For AlBN2 (P-4m2), the biaxial strain in the (001) plane is varied until the band gap comes within 0.006 eV of 4.604 eV, with each setting calculated in VASP at the G0W0@PBEsol level. Relaxed structures from PBEsol served as input for the calculations reported here. The available settings are limited to -1.5, -1, -0.5 and 0 %, and no runs are possible at other values.

The search is started at 0 %, where 4.526 eV is found. Because the first run was placed at the end of the available range and its value was too low, the search is restricted to the settings on one side. The next run uses -1 %, and 4.604 eV is obtained. The search therefore ends, the target of 4.604 eV having been reached within the tolerance after two runs.